### Target maximum zone-centre vibration frequency of Hf4ZnAl6Ag (C2/m): determination of the share of Al replaced by Ga

At which share of Al replaced by Ga does the maximum zone-centre vibration frequency of Hf4ZnAl6Ag (C2/m) reach 434.3 cm⁻¹, within 7.0 cm⁻¹? Calculations with PET-OMAD-S in UPET 0.3.1 answer this. The accessible settings are limited to 33.3, 66.7, 83.3 and 100 %.

Starting at 100 % gives 304.8 cm⁻¹. The first run used an extreme setting and gave a value that is too low, which leaves settings on one side only. The next is 83.3 %, giving 381.6 cm⁻¹. The last two runs, joined by a straight line, reach the target at about 72 %. The run at 66.7 %, the nearest setting, yields 392.8 cm⁻¹. The change went the right way but not far enough. At 33.3 %, further on, the result is 437.8 cm⁻¹. The target 434.3 cm⁻¹ is met within the tolerance, which ends the search after four runs. Exactly 434.3 cm⁻¹ lies at about 35.9 %, by interpolation between runs.